Our task is to find the pressure for which the band gap of Zn6Te2Se3S (P3m1) comes to 0.44 eV, allowing a deviation of 0.01 eV. The calculations are done with PBE in Quantum ESPRESSO 7.5. Only a fixed set of settings is available for the runs, namely 0, 1.5, 3 and 4.5 GPa.

The first run, at 0 GPa, gives 0.33 eV. We started at the edge of the range of settings. That result was too low, which left only the settings on one side as candidates. Of these, 1.5 GPa came next, with a result of 0.39 eV. Drawing a straight line through the last two results, we expect the target near 2.8 GPa. We take the closest setting we can, 3 GPa, and get 0.44 eV. This meets the target within the tolerance, and the search stops here. All together, three runs were made.